The question was which of 16 crystals that contain iridium came to a volume per atom of 13.92 Å³, within 0.20 Å³. Candidates were calculated one after the other with PET-OMat-S in UPET. Candidates, with their mean atomic mass already known:

| candidate | structure | mean atomic mass (u) |
|---|---|---|
| Mn4RhIr3Si4 | Pm | 84 |
| Lu2NiIr | Heusler | 150 |
| MnAlNiIr | Pmmm | 83 |
| Al2CoIr | P4/mmm | 76 |
| Ag2AuIr | Pmm2 | 151 |
| CoNiIr | P3m1 | 103 |
| Ir5Ru | C2/m | 177 |
| PtIr3 | Cu3Au type | 193 |
| Co3IrSi4 | Pm | 60 |
| PtIrSi2 | Pmn2_1 | 111 |
| IrSi2 | fluorite | 83 |
| Ni2IrSi2Ge | Pm | 73 |
| VCo2Ir2Ge | P-6m2 | 104 |
| Al4Pt3Ir | Pm | 111 |
| Al4Ni4CuIr | Cm | 60 |
| SrIrAs | P6_3/mmc | 118 |

Among crystals that contain iridium, a higher mean atomic mass had mostly gone with a larger volume per atom in earlier results. The search was steered by this.

Run 1 was on Al4Pt3Ir. The volume per atom came to 15.48 Å³.

Since the value was too high, the next candidate needed a lower mean atomic mass. Mn4RhIr3Si4, at 84 u, was run and gave 13.96 Å³.

Its result lay within the tolerance, so this was the crystal looked for. The search ended after two runs.